**Selection of a crystal from crystals that contain sulfur for a set density**

Among 12 crystals that contain sulfur, a crystal with a density of 4.2 g/cm³, to within 0.2 g/cm³, was sought. Candidates were calculated one after another with SevenNet-0, using SevenNet 0.13.0. The candidates are listed below together with their mean atomic mass, which was known in advance.

| candidate | mean atomic mass (u) |
|---|---|
| ZnHg2S3 (P3m1) | 94 |
| MgAl2S4 (spinel) | 30 |
| Li3AlGa2S6 (C2/m) | 32 |
| GaInTeS2 (Imm2) | 75 |
| VAlS4 (Cmmm) | 34 |
| NaGdSeS (R3m) | 73 |
| Sc2CuS4 (I4/mmm) | 40 |
| Sc4S3O3 (P2/m) | 32 |
| CoCu2SiS4 (I-42m) | 43 |
| HfPtS4 (P-4m2) | 84 |
| AlGaCdS4 (P2) | 48 |
| CuPbSO (Pmmm) | 80 |

For crystals that contain sulfur, previous results indicated that the mean atomic mass and the density mostly rose together, those with a higher mean atomic mass having a higher density. This informed the selection.

The first calculation, for NaGdSeS, yielded 4.8 g/cm³.

To lower the result, a candidate with a lower mean atomic mass was selected, namely CoCu2SiS4 (43 u). It gave 4.0 g/cm³.

This crystal matched the target of 4.2 g/cm³, and the search ended after two runs.